At what thickness of a film with (11-20) faces does the ionisation energy of Na2BrCl (R-3m) reach 6.921 eV, within 0.006 eV? Calculations with HSE06@PBE in GPAW 26.7.0 answer this. LDA was used for the relaxation that preceded these calculations. Runs are possible only at 4, 8, 11.9 and 15.9 Å.

The first run, at 8 Å, gives 6.976 eV. The value is too high, and one point gives no direction. A second run at 15.9 Å gives 6.920 eV. Close enough to the target of 6.921 eV. The search ends after two runs.